**Screening crystals that contain europium for a target maximum atomic spin moment**

The search covers 14 crystals that contain europium. For each candidate, VASP calculates the maximum atomic spin moment with PBEsol. The target is 6.706 μB, with a tolerance of 0.020 μB.

Earlier calculations give the mean nearest-neighbour distance for every candidate. They are listed below.

| candidate | structure | mean nearest-neighbour distance (Å) |
|---|---|---|
| LaEuNi2O6 | P4/mmm | 2.03 |
| EuCd | R-3m | 3.31 |
| EuYAl6Ru4 | P6/mmm | 2.64 |
| Eu2CuO4 | I4/mmm | 2.13 |
| EuPtGe3 | I4mm | 2.61 |
| LaEuMn2O6 | P4/mmm | 2.06 |
| EuCoGe3 | I4mm | 2.43 |
| EuH2 | rutile | 2.27 |
| EuVSe4 | I4_1/amd | 2.36 |
| SrEuAl6Ru4 | P6/mmm | 2.65 |
| EuTl2 | P6_3/mmc | 3.10 |
| EuPbS2 | R-3m | 2.90 |
| EuSiCO | P3m1 | 1.99 |
| EuLuV2Se8 | I-4m2 | 2.36 |

Among crystals that contain europium, a larger mean nearest-neighbour distance mostly goes with a larger maximum atomic spin moment. The search uses this to choose the next candidate.

The first calculation is for EuH2. The maximum atomic spin moment is 6.537 μB. The value is too low. EuYAl6Ru4 is calculated next, because its mean nearest-neighbour distance of 2.64 Å is larger. The result is 6.423 μB. The result for EuYAl6Ru4 does not follow the rule of thumb. It lies further from the target. Other factors besides the mean nearest-neighbour distance matter. Since the value is too low, the next crystal needs a larger mean nearest-neighbour distance. EuCd has a mean nearest-neighbour distance of 3.31 Å. Its calculated value is 6.713 μB. With 6.713 μB, EuCd meets the target. In total, three runs were made.